The target is a density of 12.6 g/cm³ for VW2CN2 (Cm), with a tolerance of 0.1 g/cm³. Runs with PBE in CP2K are made at different values of the biaxial strain in the (010) plane until it is met. The accessible settings are limited to -3, -1.5, 0, +1.5 and +3 %.

The first setting tried is 0 %. It gives 12.9 g/cm³. Because stretching a crystal usually lowers its density, the search can respond to a value that is too high in a definite way. It continues with +1.5 %. That run gives 12.6 g/cm³. The target of 12.6 g/cm³ is thus met within the tolerance. The search ends after two runs.